Tuning the lattice parameter b of NbO2 (I4_1/amd) by share of Nb replaced by W

I sought the share of Nb replaced by W at which the lattice parameter b of NbO2 (I4_1/amd) comes to 5.629 Å with a tolerance of 0.003 Å, running LDA calculations in VASP 6.6.1 at several settings. The available data are limited to the settings 0, 25, 50, 75 and 100 %.

At 100 %, the starting point, the result is 5.579 Å.
I began at one end of the range of settings, and the result there was too low. All remaining candidates lie on the opposite side, so the second run uses 50 %. It gives 5.593 Å.
That step was in the right direction but too short. The next run, further on at 25 %, gives 5.614 Å.
On a linear estimate from the last two runs, the target lies at about 7 %. The next run was therefore at 0 %, which is as close as the settings allow, and it gives 5.630 Å.
With this result inside the tolerance, no further runs are needed. The search took four runs.